This search goes through 11 crystals of space group Pmm2 to find a density of 13.4 g/cm³ within 0.3 g/cm³. The calculations use vdW-DF-C09 in SIESTA, one candidate at a time. Below, each candidate is listed with its known mean atomic mass.

| candidate | mean atomic mass (u) |
|---|---|
| Co2NiPd | 71 |
| PtRh2Mo | 124 |
| Al2GaInN4 | 37 |
| Nb3MoS8 | 53 |
| BaSrZrTiO6 | 46 |
| Co2NiIr | 92 |
| GaB3SbN3 | 33 |
| Co2NiRh | 70 |
| GaIn3Bi3Sb | 145 |
| Ge2SeS | 64 |
| Nb3AlNiMo3 | 82 |

Earlier results for crystals of space group Pmm2 show that those with a higher mean atomic mass mostly have a higher density. This guides the choice among the candidates.

The first candidate is Al2GaInN4, with a density of 4.9 g/cm³. Too low a result calls for a higher mean atomic mass. The candidate PtRh2Mo, at 124 u, gives 14.4 g/cm³. Since the value is too high, Co2NiIr is taken next for its lower mean atomic mass of 92 u. The result is 13.3 g/cm³. This value is within the tolerance. The search ends with this crystal, after three runs.